Sequential MACE-MPA-0 calculations in MACE 0.3.16 are used to identify, among 14 indium-doped crystals, a crystal with a change in volume per atom of 3.6 % within 0.2 %.

The distance to the site's neighbours of the candidates, known from previous calculations, is listed below.

| candidate | crystal structure | defect | mean distance to neighbours (Å) |
|---|---|---|---|
| MgZnCd2TeS3 | Pm | In-doped, cell of 32 atoms | 2.6029 |
| SnTe | rock salt | In-doped, cell of 32 atoms | 3.2066 |
| Si3SnO8 | C2/m | In-doped, cell of 36 atoms | 2.0962 |
| Al4RuMo | Cmmm | In-doped, cell of 36 atoms | 2.9023 |
| CoNiSi4 | R-3m | In-doped, cell of 24 atoms | 2.6355 |
| MgCdTe2 | R3m | In-doped, −2% biaxial strain in the (0001) plane, cell of 28 atoms | 2.8555 |
| ZnNiSe2 | R-3m | In-doped, −1.6% biaxial strain in the (0001) plane, cell of 28 atoms | 2.8144 |
| MgGeP2 | I-42d | In-doped, cell of 40 atoms | 2.5916 |
| Si5GeN8 | Pm | In-doped, cell of 28 atoms | 2.0446 |
| Cd5Te3Se2 | R3m | In-doped, cell of 30 atoms | 2.8649 |
| Mg2Cd4SeS5 | P3m1 | In-doped, cell of 36 atoms | 2.6112 |
| Al5GaAs2P4 | P3m1 | In-doped, cell of 48 atoms | 2.5577 |
| Si3Ge3N8 | C2 | In-doped, cell of 28 atoms | 2.1017 |
| MgZnO2 | C2/m | In-doped, cell of 24 atoms | 2.2081 |

Candidates are ordered using a trend found earlier for indium-doped crystals, in which a larger distance to the site's neighbours mostly goes with a smaller change in volume per atom. The first candidate, In-doped SnTe, gives a change in volume per atom of −0.2 %. The result is too low. Next is a crystal with a smaller distance to the site's neighbours: In-doped Al5GaAs2P4, with 2.5577 Å. It gives 0.9 %. The last value lies below the target. Moving to a smaller distance to the site's neighbours, In-doped Si5GeN8 (2.0446 Å) is calculated, and 4.6 % is obtained. The last two points, taken as linear, give a distance to the site's neighbours of about 2.1833 Å for the target. The nearest remaining candidate, In-doped MgZnO2 with 2.2081 Å, gives 3.6 %. With this result, the crystal matching the target of 3.6 % is found.